Which of 8 point defects in crystals that contain aluminium has a maximum gap near the Fermi level of 2.489 eV, within 0.090 eV? We calculate the maximum gap near the Fermi level one candidate at a time with PBEsol in VASP. Earlier calculations give the distance to the site's neighbours of each candidate:

| candidate | crystal structure | defect | mean distance to neighbours (Å) |
|---|---|---|---|
| GaAlN2 | P-4m2 | O-doped, cell of 32 atoms | 1.992 |
| InAlSb2 | I-42d | Sn-doped, cell of 32 atoms | 2.712 |
| CaTaAlO5 | C2/c | Hg-doped, cell of 32 atoms | 2.131 |
| AlIn2As3 | I-4m2 | P-doped, cell of 30 atoms | 2.484 |
| Mg3Al2O6 | R3m | 5.56% N | 1.974 |
| Al3Ga2InAs6 | Pm | Zn-doped, cell of 24 atoms | 2.448 |
| Ga3AlN4 | Pm | Si-doped, cell of 32 atoms | 1.781 |
| Al3BAs2P2 | P3m1 | Si-doped, cell of 32 atoms | 2.268 |

Earlier results for point defects in crystals that contain aluminium show that those with a larger distance to the site's neighbours mostly have a smaller maximum gap near the Fermi level. This guides the choice of candidates.

First, Mg3Al2O6 with 5.56% N: the result is 2.189 eV. Since the value is below the target, we turn to Si-doped Ga3AlN4, with a smaller distance to the site's neighbours of 1.781 Å. It returns 2.479 eV. This crystal falls within the tolerance and is therefore the match. The search took two runs.